Tuning the density of GaCu6Sn (Pmm2) by biaxial strain in the (001) plane

GaCu6Sn (Pmm2), density. Want 9.030 g/cm³, within 0.010 g/cm³. Will scan biaxial strain in the (001) plane. PET-OMAD-S calculations in UPET. Settings are limited to -1.6, -0.8, 0, +0.8 and +1.6 %. Other values cannot be run.

Started at −1.6 %. Result: 9.275 g/cm³. 0 % is next, because stretching a crystal usually lowers its density and the value so far is too high. It gives 9.159 g/cm³. By a straight line through the last two points, the target lies at about +1.78 %. The run at +1.6 %, the closest setting available, gives 9.035 g/cm³. Target met. +1.6 % gives 9.035 g/cm³. Total: three runs.

Here are the runs in the order they were done.

| strain (%) | density (g/cm³) |
|---|---|
| −1.6 | 9.275 |
| 0 | 9.159 |
| 1.6 | 9.035 |